### Picking one crystal from crystals that contain sulfur by its bulk modulus

This search goes through 8 crystals that contain sulfur, one at a time, until one shows a bulk modulus of 59 GPa within 1 GPa. Method: PET-OMAD-S in UPET 0.3.1. The candidates, with volume per atom as known from earlier calculations:

```
candidate          volume per atom (Å³)
MgCd2Te2S (I-4m2)                 30.48
Be3Cd3Se5S (P3m1)                 21.69
ZnHgSeS (P3m1)                    23.74
Mg2Hg2SeS3 (P3m1)                 24.75
LaPb3S4 (Pm-3m)                   25.69
Ca3MgS4 (Pm-3m)                   21.23
InAgS2 (I-42d)                    23.89
TiMoSeS (P3m1)                    15.00
```

The choice follows earlier results for crystals that contain sulfur: those with a larger volume per atom mostly have a lower bulk modulus.

1. Starting with Be3Cd3Se5S: 61 GPa.
2. Since the value is too high, ZnHgSeS is tried next for its larger volume per atom of 23.74 Å³. It gives 58 GPa.

The search ends here, with this crystal as the answer.